### Search over strain along [001] under uniaxial stress for a chosen band gap of ScAlInN3 (Imm2)

A band gap of 1.93 eV, within 0.01 eV, is targeted for ScAlInN3 (Imm2) by varying the strain along [001] under uniaxial stress. All runs were made in CP2K with PBE. It should be kept in mind that calculations are possible at -1.5, -1, -0.5 and 0 % and at no other settings.

A first calculation was made at -0.5 %, giving 1.85 eV. Because the value lies below the target and the direction is unknown after one run, a run at -1 % followed. It gives 1.89 eV. A linear estimate from the last two runs puts the target at about -1.50 %. The closest setting available, -1.5 %, was used and gives 1.93 eV. That lies within the tolerance, and no further runs were needed.

Each of the runs discussed above is collected in the table that follows, ordered as they were run.

```
strain (%)  band gap (eV)
-0.5                 1.85
-1                   1.89
-1.5                 1.93
```